Task: find the biaxial strain in the (001) plane at which the density of Hf2TiNbN4 (Pmn2_1) reaches 10.80 g/cm³, within 0.03 g/cm³. Calculations with rSCAN in VASP 6.6.1 answer this. Runs are possible only at -2, -1, 0, +1 and +2 %.

The search begins at 0 %, with a result of 10.65 g/cm³. The value is too low. Since stretching a crystal usually lowers its density, the next run uses -2 %, which gives 10.96 g/cm³. A straight-line estimate gives about -1.0 %. The nearest setting, -1 %, yields 10.80 g/cm³. With this result inside the tolerance, the search ends. It took three runs.

For reference, the runs described above are tabulated below in chronological order.

| strain (%) | density (g/cm³) |
|---|---|
| 0 | 10.65 |
| -2 | 10.96 |
| -1 | 10.80 |